Finding a crystal with a set band gap among crystals of 5 elements

Among 9 crystals of 5 elements, I am looking for one with a band gap of 3.034 eV, within 0.100 eV. I calculate the band gap one candidate at a time with LDA in GPAW. Before these calculations, the structures had been relaxed with PBE. For every candidate I already have the mean atomic mass, given in this table.

\begin{tabular}{lrr}
\hline
candidate & structure & mean atomic mass (u) \\
\hline
Zn2Cd3Te2Se2S & Cm & 91.3 \\
BaSrZrSnO6 & Pmm2 & 53.1 \\
Zn2Al2GaInO8 & Pm & 35.5 \\
ZnCdHg3Te4Se & Cm & 136.9 \\
GaIn5SbAs4P & Pm & 91.4 \\
NaLiH4Cl2O2 & Cmcm & 13.7 \\
Ti2Al2Ni2CuRu & P4mm & 54.0 \\
MgZnSiGeO6 & R3 & 28.6 \\
MgMn6AlGa2As3 & P-6m2 & 57.3 \\
\hline
\end{tabular}

Earlier results for crystals of 5 elements indicate that the band gap tends to be smaller when the mean atomic mass is higher, so I chose candidates with this in mind.

First I calculated NaLiH4Cl2O2, and the band gap is 4.761 eV. Above target, so the next candidate is BaSrZrSnO6, with a higher mean atomic mass of 53.1 u. It gives 3.025 eV. I therefore ended the search here, since this is the crystal I set out to find.